# Screening crystals of space group R3c for a chosen minimum direct gap

This search covers 10 crystals of space group R3c. The target is a minimum direct gap of 3.00 eV, within 0.09 eV, and each candidate gets its own PBEsol run in VASP. Geometries were taken from an earlier relaxation with PBE. For all candidates, the mean atomic mass is known in advance:

| candidate | mean atomic mass (u) |
|---|---|
| AlInS3 | 47.60 |
| ScAlO3 | 23.99 |
| LiNbO3 | 29.57 |
| AlBiSe3 | 94.58 |
| AlInO3 | 37.96 |
| YAlSe3 | 70.56 |
| ScInO3 | 41.55 |
| GaInO3 | 46.51 |
| LiTaO3 | 47.18 |
| AlBiO3 | 56.79 |

In crystals of space group R3c, a smaller minimum direct gap mostly goes with a higher mean atomic mass, according to earlier results. This guides the search.

1. The search begins with LiTaO3. The result is 3.65 eV.
2. The value is above the target. We move to a higher mean atomic mass and try AlBiO3 (56.79 u), which gives 2.94 eV.

This is the crystal we wanted. We stop here.